**Finding the biaxial strain in the (11-20) plane that gives Zn3CdSe2S2 (R3m) a desired band gap**

For Zn3CdSe2S2 (R3m), the biaxial strain in the (11-20) plane is sought at which its band gap comes to 1.22 eV, within 0.02 eV, by means of PBEsol calculations performed with SIESTA. Calculations are available only at -1.2, 0, +1.2 and +2.4 %, so the answer can be given only in terms of these settings.

The search begins at +2.4 %, where the calculation yields 1.05 eV.
With the first run at one end of the range producing a value that was too low, only settings lying on one side were left to examine. Of these, 0 % came next, and the result was 1.36 eV.
A linear estimate from the two latest runs gives about +1.1 % for the target, and the nearest available setting, +1.2 %, produces 1.21 eV.
This falls within the tolerance around the target of 1.22 eV, so the search closes after three runs.